Aim: find the thickness of a film with (11-20) faces at which Al3GaSb4 (R3m) has an ionisation energy of 4.64 eV, within 0.01 eV. The runs use PBE in SIESTA 5.4.2. The set-up allows 4.4, 6.6, 8.8 and 11 Å only, so any answer has to come from one of these.

The first run, at 11 Å, gives 4.60 eV. As the opening run used the end-most setting and the result was too low, the search can only go one way from here. 8.8 Å gave 4.64 eV. That is within the tolerance of the target, so the search stops here after two runs.